Our question: at what biaxial strain in the (100) plane does the volume per atom of LiMgN (Pnma) reach 9.7 Å³, within 0.1 Å³? We answer it with PBEsol calculations in VASP. The answer must come from the settings we can actually run. Those are -4.5, -3, -1.5 and 0 %, and only those.

The first run is at 0 %. It gives 10.3 Å³. We are too high at the moment. Recall that stretching a crystal usually gives it more volume. This points us to −3 %, which gives 9.9 Å³. Draw a straight line through the last two runs. It reaches the target at about −4.5 %. The nearest available setting is −4.5 %. It gives 9.7 Å³. The result lies within the tolerance. The search is over after three runs.